## Search among crystals of space group R3m for a given elastic constant C12

This entry seeks a crystal with an elastic constant C12 of 57 GPa, within 2 GPa, among 11 crystals of space group R3m. Each candidate is calculated in turn with MACE-MPA-0+D3(BJ), using MACE.

The mean nearest-neighbour distance of each candidate is known from earlier calculations and is listed below.

| candidate | mean nearest-neighbour distance (Å) |
|---|---|
| KNbS3 | 2.51 |
| LaYGeI2 | 3.06 |
| Sb2Te2Se | 2.95 |
| MgZn4O5 | 1.99 |
| Al5Sb2As3 | 2.49 |
| MnZnPCl | 2.36 |
| Hg2PbI6 | 3.10 |
| Ga5AsP4 | 2.37 |
| Al3In2As3P2 | 2.45 |
| Al5SbAs4 | 2.47 |
| Al5As3P2 | 2.40 |

Among crystals of space group R3m, a larger mean nearest-neighbour distance has mostly gone with a lower elastic constant C12 in earlier results, and the choice is guided by this.

1. Starting with Hg2PbI6, one obtains 28 GPa.
2. The value lies below the target, so KNbS3, whose mean nearest-neighbour distance of 2.51 Å is smaller, is calculated next, giving 47 GPa.
3. The result falls short of the target. The next candidate is therefore Ga5AsP4, whose mean nearest-neighbour distance is smaller at 2.37 Å, and it yields 57 GPa.

As the value meets the target of 57 GPa within the tolerance, the search ends with this crystal.